The task is to find the pressure at which PtSi (Pnma) has a volume per atom of 14.679 Å³, within 0.040 Å³. Each trial is a PBEsol calculation in the unnamed code. We are restricted to the settings 0, 3, 6 and 12 GPa, since runs are possible at these and at no others.

The first run, at 0 GPa, gives 14.890 Å³.

Our value is too high at this stage. Since pressure lowers the volume per atom, the next setting to try is 3 GPa, and it gives 14.674 Å³.

This meets the target of 14.679 Å³ within the tolerance, and the search ends after two runs.

By interpolation between the runs made, the value would equal 14.679 Å³ at roughly 2.93 GPa.